# Determination of the biaxial strain in the (111) plane that yields a prescribed maximum zone-centre phonon frequency without LO shift in ScGa3 (Cu3Au type)

The biaxial strain in the (111) plane at which the maximum zone-centre phonon frequency without LO shift of ScGa3 (Cu3Au type) reaches 271 cm⁻¹, within 1 cm⁻¹, is sought here by calculations with r2SCAN in the unnamed code. The settings considered here are restricted to -2.25, -1.5, -0.75 and 0 %.

Starting at 0 %, the calculation gives 256 cm⁻¹. The first calculation used the setting at one end of the range and gave a value below the target. The search was accordingly restricted to the remaining side, where -0.75 % yielded 263 cm⁻¹. From a straight line through the two most recent results, the target is expected at about -1.61 %. The run is made at -1.5 %, the nearest available setting, and gives 271 cm⁻¹. With this value, the target of 271 cm⁻¹ is met within the tolerance, so the search was ended after three runs.